Locating the thickness of a film with (11-20) faces at which HgZnTe2 (R3m) attains a given electron affinity

The aim here is to find the thickness of a film with (11-20) faces for which HgZnTe2 (R3m) has an electron affinity of 4.26 eV, within 0.03 eV, using PBE calculations in the unnamed code. Runs are limited to 4.5, 6.8, 9.1 and 11.3 Å, and no intermediate settings are available.

The first run, at 6.8 Å, gives 4.08 eV. This is too low, and a single run does not show which way to go, so a second run is made at 4.5 Å. It gives 3.63 eV. The last step went the wrong way, so the next run is at 9.1 Å, on the other side. It gives 4.10 eV. The direction was correct, but the step was not large enough, so a run at 11.3 Å follows. It yields 4.25 eV. The target value is thus reached within the tolerance, and the search ends at this point.

All runs mentioned in this section appear in the table that follows, arranged in the order of their execution.

\begin{tabular}{lr}
\hline
thickness (Å) & electron affinity (eV) \\
\hline
6.8 & 4.08 \\
4.5 & 3.63 \\
9.1 & 4.10 \\
11.3 & 4.25 \\
\hline
\end{tabular}